Goal: find the pressure at which LaCl3 (P6_3/m) has a lattice parameter a of 7.090 Å (±0.030 Å). All runs used r2SCAN in VASP 6.6.1. Runs are only available at 0, 2, 4, 6 and 8 GPa.

At 0 GPa the result is 7.524 Å.

Pressure usually shortens the lattice parameters. With the current value too high, that points to 4 GPa, and the run there gives 7.208 Å.

The last two runs, joined by a straight line, put the target near 5.5 GPa. The closest available, 6 GPa, gives 7.078 Å.

That meets the target of 7.090 Å within the tolerance, so no further runs are needed.